**Picking a candidate from films with (010) faces that contain germanium with a given density of states near the Fermi level**

The question is which of 14 films with (010) faces that contain germanium has a density of states near the Fermi level of 0.602 states/eV per atom, within 0.020 states/eV per atom. The density of states near the Fermi level is calculated with PBEsol in GPAW 26.7.0, one candidate at a time.

For each candidate, the mean nearest-neighbour distance is known from earlier work. The table lists them.

```
candidate       crystal structure                     film  mean nearest-neighbour distance (Å)
ZrGe2(010)                   Cmcm                   14.9 Å                                2.697
PtGe(010)                    Pnma                    7.4 Å                                2.462
TaWSi3Ge(010)                Amm2                    6.9 Å                                2.574
W2MoSi5Ge(010)                 Cm                    6.8 Å                                2.544
Ti5Al2Ge8(010)                  –  11 Å, Al at the surface                                2.588
Ca2GeSn(010)                    –   9 Å, Ca at the surface                                2.874
FeSiGe(010)                  Ima2                   11.4 Å                                2.370
ScNbSiGe(010)              Pmc2_1                   10.4 Å                                2.560
Si4GeC(010)                  Imm2                    7.2 Å                                2.124
PtGe2(010)                   Pnnm                    9.3 Å                                2.476
Nb2GeS(010)                  Imm2                    5.2 Å                                2.502
Pt2SiGe(010)               P2_1/m                    7.3 Å                                2.401
Si2GeC(010)                    Cm                    8.6 Å                                2.011
CuIrGe2(010)                 Pnnm                    6.6 Å                                2.419
```

Looking at earlier results for films with (010) faces that contain germanium, the ones with a larger mean nearest-neighbour distance mostly show a higher density of states near the Fermi level, so the mean nearest-neighbour distance serves as a guide in the choice.

I started with Ti5Al2Ge8(010), which gives 0.706 states/eV per atom.

The result is above the target, so I moved to a crystal with a smaller mean nearest-neighbour distance, namely PtGe2(010) (2.476 Å). That gives 0.591 states/eV per atom.

So this crystal is the one, found after two runs.